The aim is the biaxial strain in the (001) plane that brings the volume per atom of SiGe (Imm2) to 22.75 Å³, within 0.02 Å³. Calculations with PET-OMat-S in UPET answer this. Calculations are available only at -1.5, -1, -0.5 and 0 %.

At 0 %, the first run yields 23.18 Å³.

The current value is too high, and stretching a crystal usually gives it more volume. Accordingly, -0.5 % is tried next and yields 23.03 Å³.

A linear estimate from the last two runs puts the target at about -1.43 %. The nearest setting available is -1.5 %, which gives 22.74 Å³.

The result matches the target of 22.75 Å³ within tolerance, and no further runs are needed.